The biaxial strain in the (100) plane at which the mean nearest-neighbour distance of Sn4Se5S3 (Cm) reaches 2.6349 Å, within 0.0020 Å, was sought by calculations at the LDA level with CP2K. Only the settings -2, -1, 0, +1 and +2 % can be used for the runs.

Initially, 0 % was used, and 2.6199 Å was obtained. A value that is too low has been obtained up to this point. Since stretching a crystal usually moves its atoms apart, the setting +1 % is selected next, and the result is 2.6297 Å. A linear estimate from the two most recent runs gives about +1.5 %. Since +2 % is the nearest available setting, it was used. The result was 2.6394 Å. Between +1 % and +2 %, which are neighbours among the available settings, the target of 2.6349 Å is passed, but neither of their results falls within the tolerance. The result closest to the target is that of +2 %, with 2.6394 Å. By a straight line between the two results, the target would be reached at about +1.5 %.